We want the thickness of a film with (11-20) faces at which the electron affinity of LiGaO2 (R-3m) reaches 3.018 eV, within 0.010 eV. HSE06@PBE calculations in GPAW answer this. Before these calculations we relax all structures with LDA. We restrict the search to the settings we can compute, which are 4.3, 5.8, 7.2 and 8.7 Å.

We begin with 8.7 Å. This gives 2.800 eV. With the first run placed at the extreme end of the range and its result too low, the search could only move in one direction. 5.8 Å was therefore tried next, giving 2.959 eV. We are closer but not there. So we continue to 4.3 Å and get 3.024 eV. Target met: 4.3 Å yields 3.024 eV. This takes three runs.